## Crystals of space group Imm2 screened by minimum optical phonon frequency

The question is which of 11 crystals of space group Imm2 reaches a minimum optical phonon frequency of 71.1 cm⁻¹ to within 3.0 cm⁻¹. Candidates are calculated one after another with SevenNet-0 in SevenNet.

The bulk modulus of each candidate is known from earlier calculations and is listed below.

```
candidate,bulk modulus (GPa)
Ti2NbSnO8,184.84
Si2Ge3Sn,56.24
HfWSiGeO8,229.72
TaMoN2,318.52
AlGaCu2O4,161.62
PtW3Si5,197.53
ZrHfNb2W2,172.87
AlGaIn3P5,64.61
HfSiGeSnO8,218.26
ZrHfTiN3,284.93
Si7Sn3,64.79
```

Among crystals of space group Imm2, earlier calculations indicate that a higher bulk modulus usually goes with a higher minimum optical phonon frequency, and the search is guided accordingly.

The calculation of HfSiGeSnO8, as first candidate, yields 67.3 cm⁻¹. Too low. Moving to a higher bulk modulus, the search takes HfWSiGeO8, whose bulk modulus is 229.72 GPa, and obtains 70.4 cm⁻¹. The result matches the target of 71.1 cm⁻¹, so this crystal is the one looked for, found after two runs.